**Finding the biaxial strain in the (0001) plane that gives Hf2MoN3 (P-3m1) a chosen density**

The aim here is a density of 12.708 g/cm³ for Hf2MoN3 (P-3m1), to within 0.020 g/cm³, by adjusting the biaxial strain in the (0001) plane. Each trial is a calculation with PET-OMAD-S in UPET. It helps to keep in mind that the calculations cover just -1.2, 0, +1.2 and +2.4 %, and nothing beyond these settings.

The search opens at 0 %, with a result of 12.566 g/cm³.

It is known that stretching a crystal usually lowers its density. Because the result obtained so far is too low, the next run uses -1.2 %, and it yields 12.707 g/cm³. The value now falls within the accepted range around the target, so the search is complete after two runs.